Selecting a crystal by band gap from crystals of two elements

To find which of 10 crystals of two elements has a band gap of 1.864 eV within 0.070 eV, I calculated the candidates one by one using PySCF 2.15.1 at the PBEsol0 level. The structures used here had previously been relaxed with r2SCAN+D3(BJ).

The following table gives the known mean atomic mass for every candidate.

```
candidate         mean atomic mass (u)
HfS2 (CdI2 type)                 80.87
GeS2 (Ibam)                      45.58
SnS2 (Ibam)                      60.94
BTe (P-3m1)                      69.20
BSe (P-3m1)                      44.89
SiS2 (Ibam)                      30.74
BS (P-3m1)                       21.44
InSe (P6_3/mmc)                  96.90
SnS2 (CdI2 type)                 60.94
Bi2S3 (R-3m)                    102.83
```

In earlier results for crystals of two elements, those with a higher mean atomic mass mostly had a smaller band gap. I relied on this when choosing the next candidate. I began with BSe, which gave 3.225 eV. To bring the value down, I chose HfS2, whose mean atomic mass is higher at 80.87 u. Its result was 2.527 eV. This is too high, so I turned to a crystal with a higher mean atomic mass: Bi2S3, whose mean atomic mass is 102.83 u. It gave 1.901 eV. This crystal is the one that was sought, and the search ended after three runs.